The task: find, among 12 crystals that contain indium, a crystal whose elastic constant C11 is 304.17 GPa, within 10.00 GPa. Each candidate gets its own SevenNet-l3i5 calculation in SevenNet 0.13.0. Previous calculations supply the volume per atom for all candidates, which the table shows.

```
candidate    structure  volume per atom (Å³)
InC          rock salt                 14.19
Ga5InAs6          P31m                 24.74
AlInBiP           P3m1                 30.16
InP               R-3m                 27.05
AlGaInN3          I4mm                 11.34
In2CO              R3m                 16.98
GaInSb2            R3m                 33.32
TiIn3N4          Pm-3m                 12.09
BaSrTaInO6       F-43m                 14.46
AlGaIn2O6        P-6m2                 11.63
InTlAs2          P-4m2                 30.86
Al3Ga2In2P7      I-4m2                 22.37
```

Among crystals that contain indium, a larger volume per atom mostly goes with a lower elastic constant C11, according to earlier results. This guides our next pick.

We start with In2CO, whose elastic constant C11 comes out at 185.54 GPa.

We need a higher value, so we choose AlGaInN3, with a smaller volume per atom of 11.34 Å³. Its result is 416.96 GPa.

We fit a straight line to the last two results and read off a volume per atom of about 14.09 Å³. Next is InC, whose volume per atom of 14.19 Å³ is closest. It gives 126.59 GPa.

A linear estimate from the last two results points to a volume per atom of about 12.45 Å³. We take TiIn3N4, at 12.09 Å³ the closest remaining candidate, and obtain 306.46 GPa.

So this is the crystal we want. The search takes four runs in total.